The question here is which of 17 crystals of three elements has a Debye temperature of 269.7 K, within 20.0 K. The Debye temperature is calculated one candidate at a time with PET-OMat-S in UPET.

For each candidate, the mean nearest-neighbour distance is already known from previous calculations. The values are:

| candidate | structure | mean nearest-neighbour distance (Å) |
|---|---|---|
| Pb2TeS | P4/mmm | 3.156 |
| NbSi2C3 | P3m1 | 1.941 |
| Ga2InAs3 | Imm2 | 2.519 |
| ZrVN2 | R-3m | 2.173 |
| SrIrAs | P6_3/mmc | 2.741 |
| HfTiN | Pm | 2.147 |
| Cr2CdSe4 | spinel | 2.571 |
| ZnSn3S4 | Pm-3m | 2.850 |
| Co2CuAg | P3m1 | 2.502 |
| Al2In3P5 | R3m | 2.453 |
| Mg3InC | Pm-3m | 2.436 |
| Sc2TiRu3 | P-3m1 | 2.702 |
| Ti5Al10Rh | P4mm | 2.752 |
| Mn6GaGe | P4/mmm | 2.576 |
| MnFe2Co | Imm2 | 2.450 |
| Mn2TeSe | P3m1 | 2.607 |
| AlMo2B2 | Cmmm | 2.133 |

The choice of candidates is guided by earlier results for crystals of three elements, in which a larger mean nearest-neighbour distance mostly came with a lower Debye temperature.

Starting with Al2In3P5, we obtain a Debye temperature of 351.3 K.

This is too high, so a crystal with a larger mean nearest-neighbour distance is next: Mn6GaGe, whose mean nearest-neighbour distance is 2.576 Å. It gives 397.5 K.

This does not follow the rule of thumb: Mn6GaGe takes the result away from the target. Other factors besides the mean nearest-neighbour distance play a part, and the search goes on. Since the value is too high, the next candidate is Ti5Al10Rh, with a larger mean nearest-neighbour distance of 2.752 Å. Its result is 543.2 K.

For Ti5Al10Rh the value moved the wrong way, which shows that the mean nearest-neighbour distance is not the only factor. The search continues from here. To bring the value down, we go to a larger mean nearest-neighbour distance. The candidate Pb2TeS, at 3.156 Å, gives 182.1 K.

Since the value is too low, the next candidate is ZnSn3S4, with a smaller mean nearest-neighbour distance of 2.850 Å. Its result is 267.6 K.

This crystal is the one sought, and the search ends with five runs in total.